Goal: find among 13 crystals of three elements a crystal whose mean nearest-neighbour distance is 2.686 Å, within 0.030 Å. Each candidate was calculated separately with PBEsol in GPAW 26.7.0. The table below gives the known mean atomic mass of each candidate.

<table>
<tr><th>candidate</th><th>structure</th><th>mean atomic mass (u)</th></tr>
<tr><td>Al4CoNi3</td><td>Pm</td><td>42.87</td></tr>
<tr><td>MnHgTe2</td><td>Cm</td><td>127.68</td></tr>
<tr><td>Li2NbSe2</td><td>Fmm2</td><td>52.95</td></tr>
<tr><td>Ga2BiSb</td><td>Pmm2</td><td>117.55</td></tr>
<tr><td>Ti2CuS4</td><td>spinel</td><td>41.07</td></tr>
<tr><td>Li4CoF7</td><td>F-43m</td><td>18.31</td></tr>
<tr><td>Nb2CoCu</td><td>Pm</td><td>77.07</td></tr>
<tr><td>FeCuPt2</td><td>Pmmm</td><td>127.39</td></tr>
<tr><td>KMgSb</td><td>P4/nmm</td><td>61.72</td></tr>
<tr><td>VSiC2</td><td>P6_3mc</td><td>25.76</td></tr>
<tr><td>Sn2Sb2O7</td><td>P2_1/c</td><td>53.90</td></tr>
<tr><td>FeCoSi2</td><td>P2_1</td><td>42.74</td></tr>
<tr><td>AlIn2P3</td><td>Imm2</td><td>58.26</td></tr>
</table>

The choice followed earlier results for crystals of three elements, in which a higher mean atomic mass was mostly accompanied by a larger mean nearest-neighbour distance.

First calculated was Al4CoNi3, with a mean nearest-neighbour distance of 2.410 Å. This was too low, so a crystal with a higher mean atomic mass came next: Nb2CoCu, whose mean atomic mass is 77.07 u. It gave 2.582 Å. Too low. The next candidate, Ga2BiSb, had a higher mean atomic mass of 117.55 u and came out at 2.684 Å. This was the crystal we were looking for, so the search ended after three runs.